We look for a crystal among 14 crystals that contain calcium whose Young's modulus is 77.20 GPa, within 5.00 GPa. The Young's modulus is calculated with SevenNet-l3i5, using SevenNet, for one candidate after the other.

We start from the formation energy of each candidate, which earlier calculations have already provided:

| candidate | formation energy (eV/atom) |
|---|---|
| Ca3La3Pb2 (R-3m) | −0.389 |
| BaCaRu2O6 (P4/mmm) | −1.683 |
| Sr2CaSn3O9 (P4/mmm) | −2.136 |
| Ca4Zr4S11O (P1) | −1.828 |
| Sr2CaTa3O9 (P4/mmm) | −2.830 |
| CaHf2SnO6 (Amm2) | −2.902 |
| CaMg2Bi2 (P-3m1) | −0.521 |
| Ca9GeSn2O3 (P-3m1) | −1.608 |
| CaZn4CdO6 (Cm) | −1.559 |
| SrCaHf2O4F4 (Pm) | −3.578 |
| SrCaZr2O6 (Pmm2) | −3.165 |
| CaCdGeP2 (P6_3mc) | −0.426 |
| Ca3PbO (Pm-3m) | −1.557 |
| SrCa3Sc2Ru2O12 (R3) | −2.453 |

For crystals that contain calcium, a higher formation energy has mostly gone together with a lower Young's modulus in earlier results, and this helps us decide which candidate to try.

First, we calculate Ca9GeSn2O3. The result is 83.77 GPa. That is too high. Moving to a higher formation energy, we take CaZn4CdO6, whose formation energy is −1.559 eV/atom. Its result is 74.31 GPa. With a result this close to 77.20 GPa, this crystal is the answer, found after two runs.